# Selecting from sheets that contain bromine by ionisation energy

Among 12 sheets that contain bromine, we seek one with an ionisation energy of 6.269 eV ± 0.080 eV, computing candidates in turn with HSE06 using VASP 6.6.1. All crystal structures had been relaxed with PBE prior to these calculations.

From earlier calculations, the candidates have the following band gaps:

```
candidate,band gap (eV)
Cu2ReBr6,1.931
SnBrN,2.279
SrCdBr4,4.402
NbIBrO,1.956
ZnHgBr4,3.187
AuBr,3.188
Mg2SnBr6,3.792
MgSnBr6,3.131
GaCuBr4,1.743
ZnSnBr6,3.045
MnBr2,4.230
LaGdBr6,5.468
```

Guided by earlier results, in which sheets that contain bromine with a larger band gap mostly show a higher ionisation energy, the search proceeds accordingly. We start with MnBr2, whose ionisation energy comes out as 7.318 eV. This is too high, so a crystal with a smaller band gap follows: ZnSnBr6 (3.045 eV), giving 8.068 eV. ZnSnBr6 departs from the expected trend, moving away from the target. Factors beyond the band gap matter, and the search continues. To lower the result, the next candidate has a smaller band gap: GaCuBr4 at 1.743 eV, yielding 6.325 eV. This crystal is the one sought, and the search ends.